# Which biaxial strain in the (111) plane brings the Fermi velocity of NbC (rock salt) to a set value?

You vary the biaxial strain in the (111) plane for NbC (rock salt) until its Fermi velocity comes to 8.312 ×10⁵ m/s within 0.007 ×10⁵ m/s. The calculations run in CP2K with PBEsol. For this task, you pick your runs from -4.5, -3, -1.5 and 0 % and from nothing else.

You start at 0 % and obtain 8.242 ×10⁵ m/s. The first value is too low, and the setting behind it already lies at the edge of the range. The remaining candidates all lie on one side, and -3 % comes next. It yields 8.314 ×10⁵ m/s. With this result the search is complete. An interpolation between the runs puts exactly 8.312 ×10⁵ m/s at about -2.92 %.